The share of Ge replaced by Hf at which GeO2 (rutile) has a band gap of 2.305 eV (tolerance 0.007 eV) is determined from a series of r2SCAN calculations with VASP. Lattice parameters and atomic positions come from an earlier relaxation with PBEsol. Calculations are available only at 0, 25, 50, 75 and 100 %.

The first run, at 0 %, gives 2.289 eV. The value from the first run, taken at the outermost setting, was too low. This left one side of the range open, and 25 % was tried next, with the result 2.307 eV. This satisfies the tolerance for the target value 2.305 eV, and the search ends after two runs.